## Cu3PS4 (Pmn2_1): setting the distance to the site's neighbours through the choice of share of S replaced by Sb

The question is at which share of S replaced by Sb the distance to the site's neighbours of Cu3PS4 (Pmn2_1) reaches 2.515 Å, within 0.003 Å. I approached it with PET-OMat-S calculations in UPET. Please keep in mind that only 0, 3.12, 6.25 and 12.5 % can be computed. Intermediate settings are not accessible.

At 0 %, the calculation gives 2.242 Å. Since the starting point was an extreme setting and the result was too low, the search can only move in one direction. The next candidate is 6.25 %, and it yields 2.515 Å. This agrees with 2.515 Å within the tolerance, so no further runs are needed.